### Finding the biaxial strain in the (001) plane at which CsCSN (Pnma) reaches a target strain normal to the plane

Target: a strain normal to the plane of 0.7 % for CsCSN (Pnma), with a tolerance of 0.1 %. We vary the biaxial strain in the (001) plane and calculate each case with PBEsol in VASP 6.6.1. Only -1, -0.5, +0.5 and +1 % are possible settings for a run here.

Starting from +1 %, we obtain -0.7 %. We are too low at the moment. We know that a crystal that is stretched in a plane usually gets thinner across it. That points to +0.5 %, which gives -0.3 %. We moved toward the target but not far enough. The next run, at -0.5 %, gives 0.4 %. Fit a straight line to the last two results and the target lands at roughly -0.93 %. At -1 %, the nearest setting, we get 0.7 %. That lands within the tolerance around the target 0.7 %, and we stop.